To find the biaxial strain in the (100) plane that brings the mean nearest-neighbour distance of WSiGe (I4mm) to 2.6403 Å within 0.0010 Å, runs with PBEsol in GPAW are made at several settings. Runs could be performed at 0, +0.75, +1.5 and +2.25 % and at no other settings.

The first run, at +2.25 %, gives 2.6550 Å. The value so far was too high. Since stretching a crystal usually moves its atoms apart, the next run moved to +0.75 %, which gave 2.6401 Å. The result falls within the tolerance, which concluded the search. Between the runs, interpolation gives about +0.770 % as the point where 2.6403 Å is reached exactly.